Finding a crystal with a given effective electron mass among crystals of space group P4/mmm

We are looking for an effective electron mass of 0.384 mₑ, within 0.010 mₑ, among 11 crystals of space group P4/mmm. The effective electron mass is calculated for one crystal at a time, with PBEsol in VASP.

Earlier calculations give the band gap for each candidate, as listed here.

| candidate | band gap (eV) |
|---|---|
| Cs2LiInBr6 | 0.3 |
| YAlF6 | 6.5 |
| Cs3KIBrCl2 | 4.1 |
| TiGe2SnO6 | 1.5 |
| Hf3SnO8 | 1.7 |
| CaMgCl4 | 3.2 |
| MgPbF4 | 3.6 |
| Ba2YTaO6 | 2.4 |
| Cs3NaIBrCl2 | 3.6 |
| CsLiNb2O6 | 1.4 |
| CsLiPb2Br6 | 1.5 |

For crystals of space group P4/mmm, earlier results show the band gap and the effective electron mass mostly rising together, so a larger band gap suggests a larger effective electron mass. That guides our choice.

Our first calculation is for Ba2YTaO6, and it gives an effective electron mass of 0.609 mₑ. Too high a result points to a smaller band gap, and Cs2LiInBr6, at 0.3 eV, is calculated next, yielding 0.394 mₑ. That matches the target of 0.384 mₑ, so the search ends with this crystal.